**Search for the share of Mo replaced by Nb that gives PtMo3 (Pm-3n) the wanted density**

Here the question is at what share of Mo replaced by Nb the density of PtMo3 (Pm-3n) comes to 11.1 g/cm³ within 0.1 g/cm³, and it is answered by SevenNet-0 calculations run in SevenNet. Runs are restricted to 0, 16.7, 50, 83.3 and 100 %.

At 83.3 %, the initial value is 11.4 g/cm³. Because the value is too high and one point alone gives no direction, the next run is placed at 100 %. It yields 11.1 g/cm³. The result meets the target of 11.1 g/cm³ within the tolerance, which ends the search.